The task is to find the share of Ag replaced by Na at which AgBr (rock salt) has a volume per atom of 23.90 Å³, to within 0.20 Å³. The calculations use PBEsol in VASP. Only the settings 0, 50, 75 and 100 % are available for runs.

Starting at 100 % gives 25.95 Å³. The first result, taken at an end of the range, was too high. This leaves only one direction open. Running with 50 % gives 23.95 Å³. The result lies within the tolerance, and the target of 23.90 Å³ is met after two runs.